The question here is at which biaxial strain in the (100) plane the minimum direct gap of Zr2TiPb3O9 (Amm2) reaches 2.79 eV, within 0.02 eV. We answer it with PBE calculations in CP2K. The structures used here were relaxed beforehand with r2SCAN. The settings available for a run are -4.5, -3, -1.5 and 0 %, and nothing in between.

We start at 0 % and get 2.88 eV. With the first run at the end of the range already too high, every remaining candidate lies on one side. The workflow picks -3 % and obtains 2.66 eV. A linear estimate from the last two runs suggests -1.2 %. The nearest setting on offer is -1.5 %, and it gives 2.78 eV. The result falls within the tolerance, which completes the search.

Every run so far appears in the table below, in the order in which it was made.

| strain (%) | minimum direct gap (eV) |
|---|---|
| 0 | 2.88 |
| -3 | 2.66 |
| -1.5 | 2.78 |